# Search over share of Ag replaced by Li for a target lattice parameter c in AgPt (R-3m)

Calculations with PBEsol in VASP serve to locate the share of Ag replaced by Li at which AgPt (R-3m) reaches a lattice parameter c of 13.93 Å, within 0.01 Å. Only the settings 0, 6.25, 12.5 and 25 % were available for the runs.

At 25 %, the first run yields 13.82 Å.

A value below the target came from the very first run, which used an extreme setting. Only the settings on the opposite side are left, and 12.5 % is tried next, giving 13.93 Å. With this value inside the tolerance, the search stops after two runs.